**Which biaxial strain in the (010) plane gives MnZnTe2 (Cm) the mean nearest-neighbour distance we want?**

The task is to find the biaxial strain in the (010) plane at which MnZnTe2 (Cm) has a mean nearest-neighbour distance of 2.6660 Å, within 0.0010 Å, using PBE calculations in GPAW. Runs are possible at -0.75, 0, +0.75 and +1.5 %, and at no other settings.

A first calculation is made at 0 %. It returns 2.6756 Å.

It is well established that stretching a crystal usually moves its atoms apart. Given that the current value is too high, -0.75 % is the natural next choice, and it yields 2.6658 Å.

That is within the tolerance, so the search ends after two runs.